Setting the mean nearest-neighbour distance of InS (I4/mcm) by adjusting the strain along [110] under uniaxial stress

We look for the strain along [110] under uniaxial stress that brings the mean nearest-neighbour distance of InS (I4/mcm) to 2.6573 Å, allowing a deviation of 0.0005 Å. Each run uses LDA in VASP 6.6.1. Calculations can only be carried out at the following settings: -2.25, -1.5, -0.75 and 0 %.

We start at 0 %. The result is 2.6644 Å. The value so far is too high. Since stretching a crystal usually moves its atoms apart, the next setting to try is -1.5 %, which gives 2.6572 Å. Since this value lies within the tolerance, no further run is needed. If we interpolate between the runs, exactly 2.6573 Å corresponds to about -1.479 %.